Search across 14 crystals of four elements. Target refractive index: 2.13 ± 0.02. Each candidate is run with LDA in VASP. Before this step, each structure was relaxed with r2SCAN.

Earlier calculations supply minimum direct gap for all candidates, listed below.

| candidate | minimum direct gap (eV) |
|---|---|
| Sr2CdSe2F2 (P-4m2) | 1.680 |
| Sc2TiSnO7 (Cm) | 4.159 |
| Ca2SiGeO6 (Fm-3m) | 2.120 |
| HfZn2SiO6 (R3) | 3.440 |
| SrTi2PbO6 (Pmm2) | 2.162 |
| Sr3HfTiO7 (I4mm) | 2.049 |
| Ba2TaAlO6 (Fm-3m) | 3.562 |
| BeCdSeS (Pmm2) | 1.367 |
| Ba2TaBiO6 (C2/m) | 2.438 |
| CaGaAsO (P6_3mc) | 1.498 |
| BaYSe2F (P4/mmm) | 1.650 |
| K2TaSbO6 (Fm-3m) | 2.697 |
| CuBC4N4 (P-43m) | 3.472 |
| K2TaNbO6 (Fm-3m) | 1.687 |

Guide for the selection: in earlier results for crystals of four elements, minimum direct gaps and refractive indices mostly move in opposite directions. First candidate: K2TaNbO6. Refractive index: 2.49. Result too high. Next candidate K2TaSbO6, minimum direct gap 2.697 eV, larger than before. Result 2.13. Match found after two runs: this is the crystal that was sought.